Tuning the volume per atom of SrFeNO2 (P4/mmm) through the biaxial strain in the (001) plane

In this example we search for a value of the biaxial strain in the (001) plane. At that value, the volume per atom of SrFeNO2 (P4/mmm) should be 11.820 Å³, give or take 0.030 Å³. We use PBE in VASP 6.6.1 for every run. Only the following settings can be chosen for a run: -2, -1, 0, +1 and +2 %.

First we try 0 %. We obtain 11.476 Å³. The current value is too low. Here the physics helps, since stretching a crystal usually gives it more volume. The next setting is therefore +1 %. It gives 11.651 Å³. The last two runs define a straight line. That line hits the target near +2.0 %. We run at +2 %, the nearest setting, and obtain 11.826 Å³. We have hit the target within the tolerance. The search is over.